For Zr2HfGeO8 (Amm2), runs with r2SCAN in VASP 6.6.1 were used to locate the pressure that gives a change in volume per atom of −2.4 % ± 0.1 %. Results exist for the settings 1.5, 3, 4.5 and 6 GPa only. Intermediate settings were not computed.

The search begins at 6 GPa, where the result is −3.2 %. A value that is too low at the outermost setting leaves only one direction open. This was the outcome of the first run, and the search continued with 3 GPa, which gave −1.7 %. A linear estimate from the last two results places the target near 4.4 GPa. The closest setting, 4.5 GPa, gives −2.5 %. This is within the tolerance, and the search ends here.